### Finding the pressure that gives SrHfP2 (R-3m) a chosen maximum zone-centre phonon frequency without LO shift

The question is which pressure brings the maximum zone-centre phonon frequency without LO shift of SrHfP2 (R-3m) to 322.3 cm⁻¹, within 0.4 cm⁻¹. Calculations with revPBE in SIESTA answer it. The set of possible settings is limited to 0, 0.5, 1, 1.5 and 2 GPa.

First setting: 0.5 GPa. Result: 320.4 cm⁻¹.

Too low. A probe at 1 GPa is needed to find the direction. It yields 322.5 cm⁻¹. This meets the target of 322.3 cm⁻¹ within the tolerance. The search stops after two runs.